Which of the crystals that contain zinc reaches a target mean nearest-neighbour distance

Among 10 crystals that contain zinc, we look for a mean nearest-neighbour distance of 2.83 Å within 0.03 Å, computing each candidate with SevenNet-l3i5 in SevenNet.

The mean atomic mass is already known for every candidate. The table lists it:

| candidate | mean atomic mass (u) |
|---|---|
| La6ZnSnC2 (P4/mmm) | 104.16 |
| ZrHfZn2O6 (R3) | 49.65 |
| Zn2CuAu (Heusler) | 97.82 |
| Mg2Zn2AgAu (P-6m2) | 80.70 |
| CdZnS2 (P3m1) | 60.48 |
| Zn5Hg2SeS6 (R3m) | 71.39 |
| MgZn5O6 (P31m) | 37.27 |
| CaZnF4 (Cmmm) | 30.24 |
| Na2VZnO4 (P-6m2) | 28.29 |
| Zn2SiO4 (Pbam) | 31.83 |

For crystals that contain zinc, earlier results link a higher mean atomic mass with a larger mean nearest-neighbour distance in most cases. The next choice relies on this.

1. For CaZnF4, the first candidate, we obtain a mean nearest-neighbour distance of 2.10 Å.
2. To raise the result, we pick Mg2Zn2AgAu, whose mean atomic mass is higher at 80.70 u. The calculation gives 2.74 Å.
3. Since the result is too low, we go to a higher mean atomic mass: Zn2CuAu, at 97.82 u, gives 2.68 Å.
4. The rule of thumb fails for Zn2CuAu, so more than the mean atomic mass matters here. We go on with the search. Since the result is too low, we go to a higher mean atomic mass: La6ZnSnC2, at 104.16 u, gives 2.82 Å.

This crystal is the one the search looks for, and the search ends after four runs.